## Search for a target change in volume per atom among zirconium-doped crystals that contain germanium

The aim is a crystal among 9 zirconium-doped crystals that contain germanium whose change in volume per atom is −2.674 %, within 0.100 %. The change in volume per atom is obtained with r2SCAN in the unnamed plane-wave code for one candidate after another. The following values of distance to the site's neighbours come from earlier calculations on the candidates.

| candidate | crystal structure | defect | mean distance to neighbours (Å) |
|---|---|---|---|
| Sc5Ge3 | P6_3/mcm | Zr-doped, cell of 32 atoms | 2.88 |
| HfTi3Si3Ge | Pm | Zr-doped, cell of 32 atoms | 2.74 |
| YAuGe | P6_3mc | Zr-doped, cell of 24 atoms | 3.19 |
| WSiGe | Pmmn | Zr-doped, cell of 24 atoms | 2.75 |
| HfGeO4 | I4_1/a | Zr-doped, cell of 24 atoms | 2.21 |
| Hf4Co7Ge6 | Im-3m | Zr-doped, cell of 34 atoms | 2.79 |
| LaPd2Ge2 | I4/mmm | Zr-doped, cell of 25 atoms | 3.28 |
| W3Si5Ge | Fmm2 | Zr-doped, cell of 27 atoms | 2.69 |
| Hf5Ge3 | P6_3/mcm | Zr-doped, cell of 32 atoms | 3.22 |

Earlier results for zirconium-doped crystals that contain germanium show that those with a larger distance to the site's neighbours mostly have a smaller change in volume per atom. This trend guided the choice of candidates.

For Zr-doped Hf4Co7Ge6, the first candidate, the change in volume per atom comes out as 0.225 %.

Too high, so the search moves to a larger distance to the site's neighbours. Zr-doped LaPd2Ge2, with 3.28 Å, gives −2.682 %.

This crystal satisfies the target, and no further candidates are needed.